Searching films with (110) faces for a chosen electron affinity

Task: among 10 films with (110) faces, find one whose electron affinity is 3.2 eV, within 0.1 eV. The electron affinity comes from r2SCAN calculations in GPAW, done one at a time.

Earlier calculations give the band gap for each candidate, as listed below.

```
candidate     crystal structure    film  band gap (eV)
TiRuTe(110)        half-Heusler   4.3 Å          0.266
MgSnAs2(110)              I-42d  10.8 Å          1.085
CaC2(110)                I4/mmm  16.2 Å          1.756
Sr2SeS(110)              P4/mmm  15.5 Å          2.843
TiCoBi(110)        half-Heusler   4.2 Å          0.246
BeSiAs2(110)              I-42d   3.8 Å          1.525
CaSe(110)             rock salt  10.4 Å          2.122
CaBrCl(110)                P2/m  14.2 Å          5.141
InCuSe2(110)              I-42d   6.1 Å          0.942
MgTe(110)             rock salt   4.2 Å          2.027
```

Previous results for films with (110) faces suggest a link: a larger band gap mostly comes with a smaller electron affinity. The choice of candidates follows this.

The first calculation, for CaC2(110), gives 3.4 eV. The value lies above the target, so the next candidate needs a larger band gap. MgTe(110), with 2.027 eV, gives 3.2 eV. This is the crystal the search was aiming for.